For W4MoN5 (Amm2), we vary the strain along [010] under uniaxial stress and calculate the density with PBE in VASP until it meets 14.317 g/cm³, within 0.010 g/cm³. Our setup supports runs at -1, 0, +1 and +2 % only.

A first run at 0 % returns 14.467 g/cm³.

The current result is too high, and stretching a crystal usually lowers its density. The next run therefore uses +2 % and yields 14.314 g/cm³.

This lies within the tolerance of the target, so the search ends here.

Between the runs, exactly 14.317 g/cm³ corresponds to about +1.96 % by interpolation.